From 10 crystals that contain tin, a crystal with a band gap of 4.21 eV, within 0.20 eV, is to be found. Candidates are calculated singly with HSE06 in VASP.

The mean nearest-neighbour distance of each candidate is known from earlier calculations and is listed below.

```
candidate    structure  mean nearest-neighbour distance (Å)
Cu2HgSnSe3S         Cm                                 2.42
CdSnP2           I-42d                                 2.53
Li8ZrSnO8         Amm2                                 1.95
SnSb         rock salt                                 3.06
SnSiO4           F-43m                                 1.66
Mg2GeSnO6         C2/m                                 1.97
ZrSnO4            Pmm2                                 2.07
MgAg2SnTe4       I-42m                                 2.79
SiSnPb2P4          I-4                                 2.45
Cu2HgSnSe4         I-4                                 2.49
```

For crystals that contain tin, earlier calculations indicate that the band gap is mostly smaller where the mean nearest-neighbour distance is larger. Candidates are selected with this in mind.

For SnSb, the first candidate, the band gap comes out as 0.00 eV. Since the value is too low, ZrSnO4 is calculated next for its smaller mean nearest-neighbour distance of 2.07 Å. The result is 3.92 eV. A straight line through the last two results puts the target at a mean nearest-neighbour distance of about 2.00 Å. Mg2GeSnO6 comes nearest among those left (1.97 Å) and gives 4.26 eV. With three runs made in total, this crystal is identified as the one sought.